Which of 13 crystals that contain zinc has a volume per atom of 13.11 Å³, within 0.70 Å³? We calculate the volume per atom for one candidate at a time, with PBEsol in VASP 6.6.1. The mean atomic mass of each candidate is already known:

```
candidate    structure  mean atomic mass (u)
ZnAlAsSe           R3m                  61.6
Zn5HgTe6          P3m1                 107.8
MgZn2Te3         P-4m2                  89.6
SrZn2AsP          P3m1                  64.9
Zn4Te2SeS           Pm                  78.5
ZnFeCo4O8          R3m                  34.6
MgZnTe2           R-3m                  86.2
Zn4SO3           P-43m                  42.7
Zn5SnTe6          P3m1                 100.9
ZnAl              Pmma                  46.2
ZnIn2SnO6        P-6m2                  51.0
MgZn2CdSeS3         Cm                  55.3
ZnCdTe2          I-42d                 108.2
```

The choice is guided by earlier results for crystals that contain zinc: there, a higher mean atomic mass mostly means a larger volume per atom.

We start with Zn5HgTe6. Its volume per atom comes out as 28.99 Å³. Above target. The next candidate, ZnIn2SnO6, has a lower mean atomic mass of 51.0 u and gives 12.74 Å³. That matches the target of 13.11 Å³, so this crystal is the one sought. The search ends after two runs.